## A wanted elastic constant C13 sought among crystals that contain indium

To identify which of 14 crystals that contain indium reaches an elastic constant C13 of 58.36 GPa, within 4.00 GPa, the candidates are calculated in turn with PET-MAD-S 1.6 in UPET 0.3.1. The volume per atom of each candidate is known from earlier calculations and is listed below.

```
candidate     structure  volume per atom (Å³)
Ga2InSbP2          P3m1                 24.59
Ga5InN6          P4/mmm                 10.00
RbInPbP2          P-4m2                 36.61
YSc2In2N5           R3m                 12.44
In7P3N4             R3m                 19.49
InPd2Sb           P-6m2                 20.25
InAg4Ge           P-6m2                 18.57
In3Au7Sn2Bi3       P3m1                 24.51
ScInN2         I4_1/amd                 11.94
InCuPd2           P-6m2                 17.85
LiIn2BiSe2        I-4m2                 30.01
ScAlIn4As4N2       P3m1                 22.64
In2AsP             P3m1                 27.03
YSc2InAs4        I4/mmm                 22.49
```

It is known from earlier results for crystals that contain indium that the elastic constant C13 is mostly lower when the volume per atom is larger. The search is directed accordingly. For LiIn2BiSe2, taken first, the elastic constant C13 is found to be 25.96 GPa. As the value is too low, Ga2InSbP2 is calculated next, its volume per atom being smaller at 24.59 Å³. The result is 36.08 GPa. Linear estimation from the last two results gives a volume per atom of about 12.66 Å³. The nearest remaining candidate, YSc2In2N5 (12.44 Å³), is calculated and gives 87.08 GPa. With a straight line through the last two results, the target is placed at a volume per atom of about 19.28 Å³. Of the candidates left, In7P3N4 is nearest, at 19.49 Å³, and the result is 57.43 GPa. With this result, the search is concluded. This crystal meets the target.